# Finding a given transverse speed of sound among crystals of space group Pmmm that contain palladium

Which of 11 crystals of space group Pmmm that contain palladium comes to a transverse speed of sound of 2.362 km/s, give or take 0.020 km/s? To find out, EAM calculations in LAMMPS are run for one candidate at a time. Values of the volume per atom from earlier calculations are available for all candidates and are shown below.

\begin{tabular}{lr}
\hline
candidate & volume per atom (Å³) \\
\hline
Fe2PdPt & 13.00 \\
Fe2Ni2PdPt3 & 12.79 \\
Fe2CoNi4Pd & 11.68 \\
Ni2PdPt & 12.77 \\
Co2NiPd & 12.18 \\
FeCoPd2 & 13.25 \\
FeCoAuPd & 13.66 \\
FePd2Pt & 13.84 \\
Fe2Ni5Pd & 11.66 \\
NiAg2Pd & 15.13 \\
FePd3 & 14.00 \\
\hline
\end{tabular}

The choice is guided by earlier results for crystals of space group Pmmm that contain palladium, in which the transverse speed of sound mostly falls as the volume per atom rises.

The calculation for FePd2Pt, the first candidate, yields a transverse speed of sound of 2.152 km/s. That is too low, so a crystal with a smaller volume per atom is chosen next: Ni2PdPt, whose volume per atom is 12.77 Å³. It gives 2.029 km/s. With Ni2PdPt the value went the wrong way, despite what the volume per atom suggested, so more than the volume per atom is at work here. Further candidates follow. Since the result lies below the target, the next candidate should have a smaller volume per atom. The crystal Fe2Ni5Pd, with 11.66 Å³, gives 2.527 km/s. By a linear estimate from the last two results, the target corresponds to a volume per atom near 12.03 Å³. The closest remaining candidate is Co2NiPd (12.18 Å³), which yields 2.360 km/s. The answer is therefore Co2NiPd, with 2.360 km/s, found in four runs.